To find which of 11 crystals of three elements has a minimum direct gap of 3.123 eV within 0.200 eV, candidates are calculated singly with LDA in GPAW. Structures used here come from an earlier relaxation with rVV10.

The mean atomic mass is already known for each candidate:

```
candidate,structure,mean atomic mass (u)
Ge7SnSe8,Cm,79
ZrSn3S8,P-3m1,59
H3CBr,P2_1/c,19
H3CI,P2_1/c,28
H3CCl,P2_1/c,10
ZnH6C2,P2_1/c,11
WMoTe4,Pmma,132
Ga2PI,P3m1,74
GeSb4Te7,P-3m1,121
ZnSiSe3,Cm,66
Sc2Ge2Te5,P-3m1,97
```

Among crystals of three elements, a higher mean atomic mass has mostly gone with a smaller minimum direct gap in earlier results. The search uses this to pick the next candidate.

The first candidate is ZnSiSe3, with a minimum direct gap of 0.330 eV. With the value too low, the next candidate is H3CCl, with a lower mean atomic mass (10 u). It yields 4.965 eV. By a straight line through the two latest results, the target lies near a mean atomic mass of 32 u. The nearest remaining candidate is H3CI, with 28 u, which gives 3.174 eV. This crystal meets the target of 3.123 eV, so the search stops here.